Target: a mean nearest-neighbour distance of 1.961 Å ± 0.008 Å for ScIn3O6 (R3). The setting varied is share of In replaced by Ga, and each run is a SevenNet-0 calculation in SevenNet 0.13.0. The available settings are limited to 0, 33.3, 66.7 and 100 %.

The first run, at 0 %, gives 2.130 Å. The first run used a setting at one end of the available range, and its value was too high. Only settings on one side therefore remain, and the next is 66.7 %, which gives 1.984 Å. The direction was correct but the step too short. A run at 100 % returns 1.963 Å. As this is close enough to the target of 1.961 Å, no further runs were needed.

All of the runs described above are given in the following table, in the order in which they were made.

| share replaced (%) | mean nearest-neighbour distance (Å) |
|---|---|
| 0 | 2.130 |
| 66.7 | 1.984 |
| 100 | 1.963 |